# Searching among films with (11-20) faces that contain germanium for a wanted ionisation energy

Here we search 12 films with (11-20) faces that contain germanium for one with an ionisation energy of 4.39 eV, with a tolerance of 0.02 eV. Each step is a PBEsol calculation in VASP for a single candidate.

The table below lists the band gap of each candidate, taken from earlier calculations.

| candidate | crystal structure | film | band gap (eV) |
|---|---|---|---|
| SiGe5C2(11-20) | P3m1 | 7.2 Å | 0.3 |
| Ge2SnS3(11-20) | P3m1 | 5.8 Å | 0.5 |
| GeSn2Te2S(11-20) | P3m1 | 6.3 Å | 0.3 |
| SiGe3(11-20) | P3m1 | 11.9 Å, H-capped | 0.8 |
| SiGe2(11-20) | P3m1 | 7.9 Å, H-capped | 1.1 |
| SiGeSn(11-20) | P3m1 | 4.2 Å, H-capped | 1.8 |
| Ge4SnTe4S(11-20) | R3m | 4.2 Å | 0.7 |
| GeS(11-20) | R3m | 16.9 Å | 0.6 |
| GeSn2C(11-20) | R3m | 7.8 Å | 0.2 |
| MgGeN2(11-20) | R-3m | 7.4 Å | 0.3 |
| Si3Ge(11-20) | R3m | 3.9 Å, H-capped | 2.0 |
| Ge3TeSeS(11-20) | P3m1 | 5.9 Å | 0.5 |

Earlier results for films with (11-20) faces that contain germanium show that those with a larger band gap mostly have a higher ionisation energy. We can use this to guide our choice. To begin, we take SiGe2(11-20), which gives 4.51 eV. To bring the value down toward the target, we try SiGe3(11-20), with a smaller band gap of 0.8 eV. The result is 4.38 eV. This lies within the tolerance, so the search ends with this crystal.